## Finding the pressure that sets the minimum optical phonon frequency of YAlN2 (P3m1)

The task is to find the pressure at which YAlN2 (P3m1) has a minimum optical phonon frequency of 162.62 cm⁻¹, within 0.50 cm⁻¹. Each trial is a PET-OMAD-S calculation in UPET 0.3.1. We are restricted to the settings 0, 1.5, 3 and 6 GPa, since runs are possible at these and at no others.

A first calculation at 0 GPa yields 157.46 cm⁻¹. With the first run made at a limit of the range and its value too low, settings on only one side are left for consideration. 1.5 GPa is selected next. The result is 159.32 cm⁻¹. The straight line through the last pair of points crosses the target at about 4.2 GPa, so the next run is at 3 GPa, the nearest setting. It yields 162.62 cm⁻¹. We are within the tolerance, so the search is complete.